## Adjustment of share of Zr replaced by Hf to reach a target density in Zr3TiO8 (P-43m)

The aim is to determine at which share of Zr replaced by Hf the density of Zr3TiO8 (P-43m) reaches 5.7 g/cm³, within 0.2 g/cm³. This is addressed with calculations at the PBE level in VASP. Calculations are available only at 0, 33.3, 66.7 and 100 %.

A first calculation at 33.3 % yields 6.7 g/cm³.

The value is higher than the target. To establish which way to proceed, a second calculation is performed at 0 %, which yields 5.6 g/cm³.

The value is thus close enough to the target of 5.7 g/cm³, and the search concludes.

If interpolated between the runs, a value of exactly 5.7 g/cm³ is obtained at approximately 3.0 %.